Finding a crystal of the required linear thermal expansion coefficient at 300 K among crystals that contain nickel

The question is which of 11 crystals that contain nickel has a linear thermal expansion coefficient at 300 K of 14.77 ×10⁻⁶/K, to within 0.30 ×10⁻⁶/K. The linear thermal expansion coefficient at 300 K is calculated for one candidate at a time with PET-OMAD-S in UPET. Values of Debye temperature already calculated for the candidates:

```
candidate            elastic Debye temperature (K)
NiCu (P4/mmm)                                  405
ZrTi3Ni4Sn4 (P-43m)                            388
NiRh3 (P-6m2)                                  441
NiRu (P4/mmm)                                  491
LuNi2B2C (I4/mmm)                              448
NiIr3 (P-6m2)                                  390
YNi2 (cubic Laves)                             354
Mg4NiAg3Sb4 (P-43m)                            240
NiSe2 (Pa-3)                                   333
ScAl2Ni3 (P-3m1)                               431
AlNi (C2/m)                                    501
```

The choice is steered by earlier results for crystals that contain nickel, in which Debye temperature and linear thermal expansion coefficient at 300 K mostly move in opposite directions, a higher Debye temperature going with a smaller linear thermal expansion coefficient at 300 K.

1. The first candidate is ZrTi3Ni4Sn4, and its linear thermal expansion coefficient at 300 K comes out as 9.30 ×10⁻⁶/K.
2. As the result is below the target, the next candidate should have a lower Debye temperature. Mg4NiAg3Sb4, at 240 K, comes out at 17.52 ×10⁻⁶/K.
3. As the result is above the target, the next candidate should have a higher Debye temperature. NiSe2, at 333 K, comes out at 14.91 ×10⁻⁶/K.

This crystal meets the target of 14.77 ×10⁻⁶/K, so no further candidates need checking.